The task is to find the pressure at which Ba2VBiN4 (P4mm) has a lattice parameter c of 8.437 Å, to within 0.030 Å. The calculations use PBEsol in VASP. The calculations can be set up for the following settings and no others: 0, 4, 8 and 16 GPa.

A first run at 0 GPa returns 8.716 Å. The value so far is too high. Since pressure usually shortens the lattice parameters, the next run uses 4 GPa. It gives 8.451 Å. This meets the target of 8.437 Å within the tolerance, and the search stops.